The thickness of a film with (110) faces at which SnSb (rock salt) attains a specified surface energy

This brief records a search for the thickness of a film with (110) faces that brings the surface energy of SnSb (rock salt) to 0.389 J/m², to within 0.005 J/m², using PBEsol as implemented in VASP 6.6.1. The runs were restricted to 4.3, 8.6, 12.9 and 17.2 Å, and no other settings can be evaluated.

The first run, at 12.9 Å, gives 0.472 J/m². Being too high, the result calls for a second run to establish the direction. At 8.6 Å, the value is 0.457 J/m². The direction was correct, though the step was too small. At 4.3 Å, further on, the value is 0.392 J/m². The target is thereby reached within the tolerance, which ends the search after a total of three runs.